At which biaxial strain in the (001) plane does the band gap of CaMg2CdSe4 (Cm) reach 1.869 eV, within 0.007 eV? Calculations with PBEsol in VASP 6.6.1 answer this. Calculations can only be carried out at the following settings: 0, +1, +2 and +3 %.

At 0 %, the first calculation gives 1.892 eV. Next comes +1 %, which gives 1.874 eV. It is chosen because the first run, made at the extreme setting, gave a value that was too high, so only settings on the opposite side are left to try. The search is therefore complete after two runs, with the result within the tolerance.